This search varies the biaxial strain in the (0001) plane for LaNdO3 (P3m1). The target mean nearest-neighbour distance is 2.391 Å, within 0.001 Å. Each run is a calculation with PBE in VASP. Only the settings -1, -0.5, 0, +0.5 and +1 % can be computed.

Start at 0 %. The run gives 2.398 Å. The value is too high. We know that stretching a crystal usually moves its atoms apart. So we move to −0.5 %. The result is 2.392 Å. This lies within the tolerance. The search is complete after two runs.